Using the biaxial strain in the (0001) plane to reach a target maximum atomic spin moment for CoRu4 (R-3m)

Suppose we need the maximum atomic spin moment of CoRu4 (R-3m) to be 1.520 μB, to within 0.010 μB. At which biaxial strain in the (0001) plane does that happen? Calculations with PBE in VASP can tell us. In this tutorial, the only settings we can run are -2.4, -1.2, 0, +1.2 and +2.4 %.

At 0 %, the first run comes out at 1.402 μB.

The value is too low. To learn which way to move, we need a second point, so we run at −2.4 % and get 1.230 μB.

From the last two runs, a linear estimate puts the target at roughly +1.6 %. We take +1.2 %, the nearest available setting, and obtain 1.466 μB.

Next, we draw a straight line through the last two points. It meets the target near +2.0 %, so we run at +2.4 %, the closest setting, and get 1.526 μB.

That is within the tolerance of the target, so the search is finished.